For ZrPtSnSe6 (R3), the question was which biaxial strain in the (0001) plane would bring the minimum direct gap to 1.55 eV, within 0.02 eV. Runs with HSE06@PBE in GPAW 26.7.0 were made to settle it. We took the crystal structures as previously relaxed with rev-vdW-DF2. Only -1.6, -0.8, 0, +0.8 and +1.6 % were open to calculation, so the answer had to be chosen from among these values.

A first run was made at 0 %. It gave 1.69 eV. Too high, but one run alone did not reveal which way to move. A run at +0.8 % followed and gave 1.54 eV.

This fell within the tolerance, so the search was complete after two runs. Interpolated between the runs, the value of 1.55 eV itself corresponded to about +0.747 %.